Finding the biaxial strain in the (0001) plane that gives WS2 (P6_3/mmc) its desired mean nearest-neighbour distance

At which biaxial strain in the (0001) plane does the mean nearest-neighbour distance of WS2 (P6_3/mmc) reach 2.418 Å, within 0.001 Å? Calculations with PBE+D3(BJ) in VASP are used to answer this question. Within this study, a crystal can be computed at -0.8, 0, +0.8 and +1.6 % only.

A first calculation at 0 % yields 2.407 Å.

It is well established that stretching a crystal usually moves its atoms apart. As the current result was too low, the setting +1.6 % was the sensible next choice, and it returned 2.418 Å. That is close enough to the target of 2.418 Å, so the search stops after two runs.